# Tuning the mean nearest-neighbour distance of Si (Cmcm) through the strain along [010] under uniaxial stress

This section searches for the strain along [010] under uniaxial stress at which Si (Cmcm) has a mean nearest-neighbour distance of 2.323 Å, within 0.002 Å. The runs use MACE-MPA-0 in MACE. Results are available for -3.6, -2.4, -1.2 and 0 %, and nowhere in between.

First, at 0 %: 2.347 Å. So far the result is too high, and stretching a crystal usually moves its atoms apart. This points to −2.4 % as the next setting. It gives 2.324 Å. With the target of 2.323 Å met within the tolerance, the search ends.